### Selection from point defects in crystals that contain aluminium by defect formation energy

The defect formation energy is to be calculated, candidate by candidate, for 12 point defects in crystals that contain aluminium until one matches 1.8 eV within 0.2 eV. All runs use PBE in VASP. For each candidate, the outward shift of the neighbours is known from earlier calculations and is listed below.

```
candidate	crystal structure	defect	mean outward shift of neighbours (Å)
AlGaIn2O6	P-6m2	O vacancy (next to 1 Al), cell of 29 atoms	0.19
Al4Ni	R-3m	Ni vacancy, cell of 34 atoms	-0.09
Sc6AlInN8	P2/m	Sc vacancy (site 1 of 4), cell of 31 atoms	0.13
Al3Ga2InN6	Cm	N vacancy (next to 3 Al and 1 Ga), cell of 35 atoms	0.03
Sc3Al4GaN8	R-3m	N vacancy (next to 3 Al and 3 Sc), cell of 31 atoms	0.05
AlGa3P4	Pmm2	P-on-Ga antisite (site 2 of 2), cell of 32 atoms	0.05
Sc4Al2CuIr	R-3m	Sc vacancy (next to 4 Al, 3 Cu and 1 Ir), +0.5% biaxial strain in the (0001) plane, cell of 31 atoms	-0.58
Sc2AlN3	Immm	N vacancy (site 1 of 2), cell of 29 atoms	0.07
Al5GaN6	R3	N vacancy (site 4 of 4), cell of 47 atoms	-0.03
AlCo	CsCl type	Co-on-Al antisite, cell of 32 atoms	0.00
Y2ScAlN4	P2/m	Al-on-Y antisite (site 1 of 2), cell of 32 atoms	-0.14
AlGaCu2O4	P-3m1	Cu-on-Ga antisite, cell of 32 atoms	0.03
```

Earlier results for point defects in crystals that contain aluminium show that a larger outward shift of the neighbours mostly goes with a higher defect formation energy, which guides the choice of candidates.

We start with the N vacancy in Sc2AlN3, which gives 3.1 eV.

This is too high, so a crystal with a smaller outward shift of the neighbours follows: the N vacancy in Al5GaN6, with −0.03 Å. It gives 5.2 eV.

The N vacancy in Al5GaN6 departs from the rule of thumb, as its result lies further from the target. Factors beyond outward shift of the neighbours play a role. Since the value lies above the target, we choose the Al-on-Y antisite in Y2ScAlN4, a crystal with a smaller outward shift of the neighbours (−0.14 Å). It returns 1.6 eV.

After three runs, this crystal is identified as the one sought.